Using PBEsol in VASP 6.6.1, we look for the share of Ir replaced by Rh at which the mean nearest-neighbour distance of AlIr (CsCl type) equals 2.574 Å to within 0.001 Å. Keep in mind that calculations can be run only at 0, 25, 50, 75 and 100 %, so the answer has to be one of these settings.

At 50 %, the first calculation gives 2.583 Å.

This is too high, and one run does not tell us which way to go, so a second run is made at 100 %. It gives 2.574 Å.

With this result inside the tolerance, the search is complete. It took two runs in total.